# Search over thickness of a film with (001) faces for a set electron affinity of NaBF4 (Cmcm)

At what thickness of a film with (001) faces does the electron affinity of NaBF4 (Cmcm) reach 1.54 eV, within 0.01 eV? To be settled by PBE+D3(BJ) calculations in CP2K. The crystal structures used here come from relaxations done with r2SCAN. Possible settings for the runs: 3.5, 6.9, 10.4 and 13.8 Å only.

Run 1, at 13.8 Å, gives 1.29 eV. A value below the target at the end of the range leaves only one direction open. The run with 10.4 Å comes next and gives 1.32 eV.

The change was in the right direction but too small. Continued to 3.5 Å, which gives 1.54 eV. Inside the tolerance, so search finished. Total: three runs.